### Finding the share of Zr replaced by Ta for a target lattice parameter a in ZrC (rock salt)

This search concerns ZrC (rock salt) and its lattice parameter a. The target is 4.469 Å, with a tolerance of 0.010 Å. The setting to vary is the share of Zr replaced by Ta, and the runs use PBEsol in the unnamed code. The available settings are limited to 0, 25, 50, 75 and 100 %.

The first setting tried is 50 %. The calculation gives 4.544 Å. The first value lies above the target. One run cannot tell which way to move. A second run at 0 % gives 4.669 Å. Drawing a straight line through the last two results gives about 80 % for the target. The nearest setting available is 75 %. It yields 4.490 Å. The last step went the right way but not far enough. The next run is at 100 %, further on. It gives 4.440 Å. Settings 75 % and 100 % sit next to each other in the range. Their results bracket the target of 4.469 Å. Yet both are outside the tolerance. We report 75 % as the closest, with 4.490 Å. A linear estimate between them gives about 85 %.